Using HSE06@PBE in GPAW, the band gap is calculated for candidates from a set of 14 crystals of space group C2 that contain selenium, one after another, until one reaches 2.3 eV within 0.1 eV. The atomic positions and cell shapes were optimized in advance with another method, PBEsol.

The table lists each candidate together with its mean atomic mass, which is already known.

```
candidate    mean atomic mass (u)
Al2Ag2SeS3                  55.61
AlIn3Hg2Se8                100.31
SiSnSe4                     77.11
Zn6Te5Se                    92.44
ZnIn4CdSe8                  90.63
SiSe2                       62.01
Ga4Te3Se3                   89.86
MgHgSnSe2S2                 80.81
Ga3In5Se8                   88.44
La4SeSO12                   47.70
Si2SeS3                     38.55
Si2Se3S                     54.19
Zn6Te4SeS                   84.48
Al2CdTe2Se2                 82.79
```

Earlier results for crystals of space group C2 that contain selenium show that those with a higher mean atomic mass mostly have a smaller band gap. This guides the choice of candidates. The first candidate is Ga4Te3Se3, whose band gap comes out as 1.2 eV. Because the last result is too low, the search moves to a crystal with a lower mean atomic mass, namely SiSnSe4 (77.11 u). The result is 1.8 eV. The last two results, joined by a straight line, indicate a mean atomic mass of about 66.48 u. The next candidate is therefore SiSe2, whose mean atomic mass of 62.01 u is closest, and the calculation gives 2.3 eV. The search is complete: SiSe2 gives 2.3 eV, close enough to 2.3 eV, after three runs.